Which of 12 crystals of space group P3m1 gives a density of 2.5 g/cm³? We accept results within 0.2 g/cm³. Calculations use LDA in GPAW 26.7.0, one candidate at a time. The mean atomic mass is already known for every candidate. It is listed below.

```
candidate    mean atomic mass (u)
Si5C                        25.41
W3MoSe7S                   102.69
Ta3Si3Ge5C                  83.52
TiPI                        68.58
YScAlN3                     33.81
CoCuSnBi                   112.54
TiSnSe4                     80.41
Al2GaP3                     36.10
AlGa3Te2Se2                 81.16
SnPbTeSe                   133.12
CdHgTeSe                   129.89
Zn2CdSe3                    80.01
```

We pick candidates using earlier results for crystals of space group P3m1. In that group, mean atomic masses and densities mostly rise together.

The search begins with AlGa3Te2Se2, which gives 5.1 g/cm³.

The result is above the target. The next candidate should have a lower mean atomic mass. We take Al2GaP3, whose mean atomic mass is 36.10 u, and get 3.0 g/cm³.

Since the value is too high, we look for a lower mean atomic mass. Si5C has 25.41 u. It gives 2.6 g/cm³.

This crystal meets the target of 2.5 g/cm³ within the tolerance. We stop here, after three runs.